### Screening single layers by minimum direct gap

Here we search among 11 single layers for one with a minimum direct gap of 1.896 eV, within 0.040 eV. Each candidate is calculated in turn with revPBE in GPAW 26.7.0.

From earlier calculations, the mean nearest-neighbour distance of each candidate is already known, and the table below lists these values.

| candidate | mean nearest-neighbour distance (Å) |
|---|---|
| ScAsTeSe2 | 2.77 |
| ScInTeSe2 | 2.80 |
| SnSeS | 2.71 |
| ZnAl2S4 | 2.29 |
| WSe2 | 2.56 |
| MoSe2 | 2.55 |
| ZnAl2Se4 | 2.43 |
| ScSbTeSe2 | 2.84 |
| HfSe2 | 2.70 |
| WMoSe4 | 2.55 |
| ScBiTeSe2 | 2.87 |

For single layers, earlier results suggest that the minimum direct gap is mostly smaller where the mean nearest-neighbour distance is larger. We let this guide the search. The first candidate is ZnAl2Se4, and its minimum direct gap comes out as 1.204 eV. Too low, so we move to a smaller mean nearest-neighbour distance and try ZnAl2S4 (2.29 Å). Its result is 1.922 eV. So this is the crystal in question, and no further candidates need to be checked.